**Search among crystals of three elements for a target maximum zone-centre phonon frequency without LO shift**

Among 10 crystals of three elements, one with a maximum zone-centre phonon frequency without LO shift of 542 cm⁻¹ within 20 cm⁻¹ is sought. SevenNet-l3i5 calculations in SevenNet treat one candidate at a time. Earlier calculations give the volume per atom of each candidate, listed below.

| candidate | volume per atom (Å³) |
|---|---|
| Cu2AgSn (Heusler) | 16.2 |
| GaInS2 (I222) | 23.9 |
| VRuSi (half-Heusler) | 15.3 |
| TiSnS4 (Pc) | 19.8 |
| CrCo2Se4 (C2/m) | 17.5 |
| ScAlN2 (P4/mmm) | 10.2 |
| Ce2AuO4 (I4/mmm) | 14.7 |
| K5LiSe3 (P-62m) | 35.4 |
| ZrSiO4 (I-4m2) | 11.9 |
| Hf3Ge3N8 (R-3m) | 11.9 |

Within crystals of three elements, earlier data link a larger volume per atom with a lower maximum zone-centre phonon frequency without LO shift in most cases. This guides the choice, and the rule is not applied beyond crystals of three elements. A first calculation for TiSnS4 yields 322 cm⁻¹. The result falls short of the target. Next is Hf3Ge3N8, whose volume per atom is smaller at 11.9 Å³, and it gives 714 cm⁻¹. Drawing a straight line through the last two results gives a volume per atom near 15.4 Å³. VRuSi, with 15.3 Å³, is the closest left and gives 376 cm⁻¹. By linear estimate from the last two results, the target lies near a volume per atom of 13.6 Å³. The closest remaining candidate, Ce2AuO4 at 14.7 Å³, gives 532 cm⁻¹. The value lies within the tolerance, so this crystal is the answer to the search.